### Selection from crystals that contain scandium by band gap

The band gap is to be calculated, candidate by candidate, for 11 crystals that contain scandium until one matches 4.8 eV within 0.2 eV. All runs use PBEsol in SIESTA. The structures used here were obtained from an earlier relaxation with LDA.

The following table gives the known mean atomic mass of every candidate.

\begin{tabular}{lrr}
\hline
candidate & structure & mean atomic mass (u) \\
\hline
Sc2GaP3 & P-6m2 & 42 \\
La2YScO6 & P4/mmm & 51 \\
CsSc3Au2Te6 & C2/m & 119 \\
ScGa2PO7 & Cm & 30 \\
YScSi2O7 & C2 & 27 \\
Sc2GeTe3Se & Imm2 & 89 \\
LaY2ScSi4O14 & C2 & 32 \\
LaYSc2O6 & P-3m1 & 41 \\
La2ScTiO6 & P4/mmm & 47 \\
LaYSc2O6 & Cm & 41 \\
ScCoSi & Pnma & 44 \\
\hline
\end{tabular}

The choice of the next candidate follows a trend seen in earlier results for crystals that contain scandium: a higher mean atomic mass mostly accompanies a smaller band gap.

The first candidate is ScGa2PO7, with a band gap of 4.0 eV. Too low: the next candidate needs a lower mean atomic mass. YScSi2O7, at 27 u, yields 4.8 eV. No further candidates need to be examined, since this crystal meets the tolerance.